### Finding the share of Ga replaced by Al that gives GaInSeS (Pm) a target effective hole mass

For GaInSeS (Pm), find the share of Ga replaced by Al that gives an effective hole mass of 0.281 mₑ, to within 0.004 mₑ. You compute each setting with PBE+D3(BJ) in SIESTA. Only the settings 25, 50, 75 and 100 % are available for runs.

You start at 100 % and obtain 0.367 mₑ. The first value is too high, and the setting behind it already lies at the edge of the range. The remaining candidates all lie on one side, and 75 % comes next. It yields 0.331 mₑ. Drawing a straight line through the last two results puts the target near 40 %. The run at 50 %, the nearest setting, gives 0.308 mₑ. A straight line through the two latest points meets the target at roughly 21 %. At 25 %, the nearest setting, the result is 0.279 mₑ. With this result the search is complete.